The aim is to find the biaxial strain in its plane that brings the band gap of SnSeS (single layer) to 1.100 eV, with a tolerance of 0.009 eV. Runs were done with PBE in VASP 6.6.1. The available settings are limited to 0, +1.5, +3 and +6 %.

At 0 %, a value of 0.956 eV is obtained. The first run was made at an extreme of the available settings, and its result was too low. Only settings on one side therefore remain, so +1.5 % was tried next. This gave 1.040 eV. A straight line through the last two runs reaches the target at about +2.6 %. The nearest available setting is +3 %, which gives 1.105 eV. With this, the tolerance is satisfied and the search was stopped.

A summary of all runs, in the order of execution, is given here.

```
strain (%)	band gap (eV)
0	0.956
1.5	1.040
3	1.105
```